Among 13 films with (11-20) faces, one with an electron affinity of 3.09 eV (tolerance 0.05 eV) is sought. Each candidate is calculated in turn with LDA in CP2K.

Each candidate's band gap, taken from earlier calculations, is listed below.

```
candidate             crystal structure                     film  band gap (eV)
CdPbSeS(11-20)                      R3m                    4.0 Å            1.6
Pb2SeS(11-20)                       R3m                    6.3 Å            0.5
HgZnTe2(11-20)                      R3m                    4.4 Å            1.8
Si5Ge(11-20)                       P3m1          7.7 Å, H-capped            1.2
AlTlSeS(11-20)                      R3m                    3.7 Å            1.5
LaYO3(11-20)                       P3m1                    7.6 Å            2.9
AlGaPN(11-20)                       R3m                    7.1 Å            1.0
Zn7Al7Sb2P5S7(11-20)                  –  13 Å, Sb at the surface            1.5
NaYAsBr(11-20)                      R3m                    4.1 Å            1.4
ZnCdTe2(11-20)                     P3m1                    4.4 Å            2.6
AlGaSbAs(11-20)                     R3m                    8.3 Å            0.8
GaTlAsP(11-20)                      R3m                    8.3 Å            0.8
SiGe2Pb(11-20)                     P3m1                    8.3 Å            0.3
```

Guide: for films with (11-20) faces, earlier results show a smaller electron affinity mostly where the band gap is larger. First: AlGaSbAs(11-20), giving 4.20 eV. The result is too high. HgZnTe2(11-20), with the larger band gap of 1.8 eV, follows and gives 3.51 eV. The last two results, joined by a straight line, point to a band gap near 2.4 eV. ZnCdTe2(11-20), at 2.6 eV, comes nearest and gives 3.08 eV. The result meets 3.09 eV within the tolerance, and this crystal is the one looked for.